Among 16 crystals that contain cadmium, an effective electron mass of 0.40 mₑ (tolerance 0.01 mₑ) is sought. Each candidate is calculated in turn with PBEsol using VASP 6.6.1.

Candidates and their minimum direct gap, from prior calculations:

```
candidate           structure  minimum direct gap (eV)
Be2Cd4Se3S3              P3m1                      0.9
MgCd5SeS5                P3m1                      0.9
MgCd4Te3Se2             I-4m2                      0.7
Mg3Cd4Te6Se                Cm                      1.2
In2CdF4                I4/mmm                      2.6
Cd5Te2Se2S               Imm2                      0.4
MgZn4CdO6                  C2                      0.7
Cd2SeSO8                 Amm2                      2.5
Cd2PbSe3                I-4m2                      0.9
Be4CdSe5                I-4m2                      2.2
AlCdSbSe                  R3m                      0.4
CaZn2CdO4                Amm2                      0.8
Be3CdTe4                   Cm                      1.8
LiCdCl3      cubic perovskite                      2.7
Al4CdO7                  C2/c                      3.2
MgIn4CdO8               F-43m                      1.5
```

For crystals that contain cadmium, previous results link a larger minimum direct gap to a larger effective electron mass in most cases, which informs the next choice.

Run 1 is MgZn4CdO6. Its effective electron mass is 0.14 mₑ.

The value is below the target, so Cd2SeSO8 comes next. Its minimum direct gap, 2.5 eV, is larger, and its result is 0.40 mₑ.

This is the crystal that was looked for, after two runs.